Search among crystals of space group C2/m for a target density

Among 12 crystals of space group C2/m, the one with a density of 5.2 g/cm³, within 0.3 g/cm³, is sought. The density is calculated with r2SCAN in VASP 6.6.1 for one candidate at a time.

Before the search, the mean atomic mass of each candidate is already available, as shown in the following table.

| candidate | mean atomic mass (u) |
|---|---|
| Ti4Pb2Cl2O9 | 48.3 |
| ZrHf2TiO8 | 52.0 |
| Cu7AgO4 | 51.4 |
| In4GeO8 | 50.8 |
| Co4RuSi10 | 41.2 |
| HfTa2W2C5 | 96.8 |
| Cs3Mg3Br7Cl2 | 73.5 |
| Ge4Te2SeS | 82.1 |
| Ni3Sn2Sb2 | 93.9 |
| Ta2Br | 147.3 |
| NbSb2 | 112.1 |
| Lu2Si2O7 | 47.1 |

Among crystals of space group C2/m, earlier results show that the density is mostly higher where the mean atomic mass is higher. The candidates are chosen with this in mind.

The search starts with In4GeO8, which gives 6.3 g/cm³. The last result exceeds the target. A candidate with a lower mean atomic mass is therefore calculated: Lu2Si2O7 (47.1 u), which yields 6.2 g/cm³. A lower mean atomic mass is sought in the next candidate because the last result lies above the target. This leads to Co4RuSi10, with 41.2 u, which gives 5.3 g/cm³. Since 5.3 g/cm³, obtained for Co4RuSi10, is within the accepted tolerance, Co4RuSi10 is taken as the result of the search.